For AgInTe2 (chalcopyrite), the biaxial strain in the plane normal to [001] is adjusted until the volume per atom comes to 34.7 Å³, within 0.1 Å³. The volume per atom is calculated with PBE in the unnamed plane-wave code. Runs are available only at -3.82, -2.8, -1.49, 0, +0.84 and +2.41 %.

The first setting is +0.84 %. It gives 35.3 Å³. The last result was too high. The next setting was chosen on the side indicated by a known effect. That effect is that stretching a crystal usually gives it more volume. With -1.49 %, the value is 34.7 Å³. No further runs are needed. The tolerance is met.